At which strain along [0001] under uniaxial stress does the transverse strain of In3Ag7 (P3m1) come to −0.22 %? We accept results within 0.05 %. The calculations use PET-MAD-S 1.6 in UPET. The runs are limited to -1.6, -0.8, +0.8 and +1.6 %.

The first result, at −0.8 %, is 0.29 %. It is known that a crystal that is stretched in one direction usually shrinks across it. The current value is too high, so the next setting was +1.6 %. This run gave −0.48 %. A straight line through the last two runs reaches the target at about +0.79 %. The nearest setting we can use is +0.8 %. It gives −0.24 %. This is within the tolerance, and the search is finished.